Problem: 9 crystals of three elements are candidates for a mean nearest-neighbour distance of 2.20 Å, within 0.03 Å. We calculate them one by one with PET-OMat-S in UPET 0.3.1.

The table below lists the mean atomic mass of each candidate, known in advance.

| candidate | mean atomic mass (u) |
|---|---|
| TaHO3 (R-3c) | 46.0 |
| ZrRuSi2 (Pmc2_1) | 62.1 |
| TiNbO4 (I-4m2) | 34.1 |
| HfSiC2 (Pm) | 57.6 |
| GeSn3Pb4 (Cm) | 157.2 |
| ScAlAs2 (R3m) | 55.4 |
| Ge3Sn3C2 (R3m) | 74.8 |
| Zr2HfSe6 (Immm) | 92.8 |
| TiNb2C3 (Immm) | 45.0 |

Earlier results for crystals of three elements show mean atomic mass and mean nearest-neighbour distance mostly rising together: a higher mean atomic mass, a larger mean nearest-neighbour distance. The next candidate is chosen accordingly. Candidate 1 is ZrRuSi2, which gives 2.51 Å. Too high, so the next pick has a lower mean atomic mass: TiNbO4, 34.1 u, giving 2.01 Å. By a straight line through the last two points, the target needs a mean atomic mass near 44.7 u. TiNb2C3, with 45.0 u, is closest among the rest and yields 2.21 Å. This is the one looked for. It agrees with 2.20 Å within the tolerance.